# Adjusting the strain along [100] under uniaxial stress to set the transverse strain of Cd4TeSe2S (Pmm2)

Calculations with Stillinger-Weber in LAMMPS 22 Jul 2025 were made to find at which strain along [100] under uniaxial stress the transverse strain of Cd4TeSe2S (Pmm2) would come to -0.804 %, with a tolerance of 0.080 %. No settings other than -3, -1.5, +1.5 and +3 % could be used for the runs.

The value obtained in the first run, at -3 %, was 0.782 %. The current result was too high. As a crystal that is stretched in one direction usually shrinks across it, the setting was moved to +1.5 %, where the value came out at -0.383 %. The last two runs, joined by a straight line, pointed to about +3.1 %. The next run was therefore made at +3 %, the nearest setting available, and gave -0.757 %. Since the value was within the tolerance, the search concluded, having required three runs in all.